Which of 9 crystals of two elements has a transverse speed of sound of 3.0 km/s, within 0.1 km/s? The transverse speed of sound is calculated with MACE-MPA-0 in MACE for one candidate at a time. The following table gives the known mean atomic mass of every candidate.

| candidate | mean atomic mass (u) |
|---|---|
| Co3Pd (Cmmm) | 70.80 |
| Fe2Pd (I4/mmm) | 72.70 |
| SiGe (R-3m) | 50.36 |
| CdTe (wurtzite) | 120.00 |
| Hg4Pd5 (I4/mmm) | 148.27 |
| TiN (NiAs type) | 30.94 |
| GaAs (zinc blende) | 72.32 |
| Ca3Cu8 (Im-3m) | 57.15 |
| Ga2O3 (R-3c) | 37.49 |

For crystals of two elements, previous results indicate that the transverse speed of sound is mostly lower where the mean atomic mass is higher. The search uses this to select candidates.

For Ca3Cu8, the first candidate, the calculated transverse speed of sound is 2.4 km/s.

The value falls short of the target, so the search moves to a lower mean atomic mass, taking Ga2O3 (37.49 u). Its result is 3.7 km/s.

By a linear estimate, a mean atomic mass of about 48.08 u should meet the target. Among the remaining crystals, SiGe lies nearest with 50.36 u. Its result is 3.5 km/s.

Taken together, the results and the rule that guided the search place the wanted crystal at a mean atomic mass between 50.36 u and 57.15 u. None of the candidates not yet computed falls in this interval, so the search ends without a match. The closest result is that of SiGe, at 3.5 km/s.